**Progress report: searching crystals that contain indium for a chosen band gap**

Which of the 12 crystals that contain indium reaches a band gap of 0.86 eV, within 0.10 eV? We answer this by calculating candidates one at a time with LAK in VASP 6.6.1. Before these calculations, the structures had already been relaxed with r2SCAN.

The mean atomic mass is already known for each candidate and is listed in the table below.

```
candidate           mean atomic mass (u)
Al2In3Sb3As2 (R3m)                    91
AlGa6InSb8 (F-43m)                    96
ScInBN3 (P-3m1)                       35
In6PN5 (Cm)                           66
AlIn4As5 (R3m)                        86
YSc3In4N8 (P3m1)                      50
In7Cu2Ag2Au (P2)                     112
ScAl2InO6 (Cm)                        31
AlInSbAs (Pmn2_1)                     85
Nb2GaInO8 (P2)                        42
AlGaIn2Sb4 (R3m)                     102
Al3GaInP5 (R3m)                       42
```

For crystals that contain indium, previous results suggest that the mean atomic mass and the band gap tend to move in opposite directions: a higher mean atomic mass mostly means a smaller band gap. The search makes use of this.

Our first calculation was for In7Cu2Ag2Au. Its band gap is 0.00 eV.

This falls short of the target. A candidate with a lower mean atomic mass is needed, and AlGa6InSb8, with a mean atomic mass of 96 u, gives 0.58 eV.

A linear estimate from the two most recent results gives a mean atomic mass of about 88 u. The nearest remaining crystal is AlIn4As5, with 86 u, and it gives 0.87 eV.

With this value inside the tolerance, the search is complete and this crystal is the answer.